Among 8 crystals with the cubic perovskite structure that contain oxygen, we look for one with a net spin moment per atom of 0.715 μB, to within 0.020 μB. Candidates are calculated one after another with PBEsol in FLEUR. The structures used here are those relaxed with r2SCAN.

The following table lists the density of states near the Fermi level of each candidate, known from earlier calculations.

```
candidate  DOS within 0.2 eV of the Fermi level (states/eV per atom)
CrPbO3                                                           0.6
RuBiO3                                                           0.7
BaRuO3                                                           0.6
LaMnO3                                                           0.2
SrRuO3                                                           0.6
BaFeO3                                                           0.2
BiFeO3                                                           0.5
LaFeO3                                                           0.5
```

Earlier results for crystals with the cubic perovskite structure that contain oxygen show that those with a higher density of states near the Fermi level mostly have a smaller net spin moment per atom. This guides the choice of the next candidate.

For BaRuO3, the first candidate, the calculated net spin moment per atom is 0.304 μB. The value is below the target. The next candidate, LaMnO3, has a lower density of states near the Fermi level of 0.2 states/eV per atom and yields 0.723 μB. This is the crystal that was looked for. The search took two runs.